Runs with PBE in the unnamed code determine at which biaxial strain in the (100) plane the density of MnCdTe2 (Pmmm) comes to 6.680 g/cm³, within 0.010 g/cm³. The settings open to calculation are -2, -1, 0, +1 and +2 %, and no others.

First run at 0 %: 6.592 g/cm³.

So far the result is too low, and because stretching a crystal usually lowers its density, the search moves to -1 %: 6.674 g/cm³.

This meets the target within the tolerance. The search ends after two runs.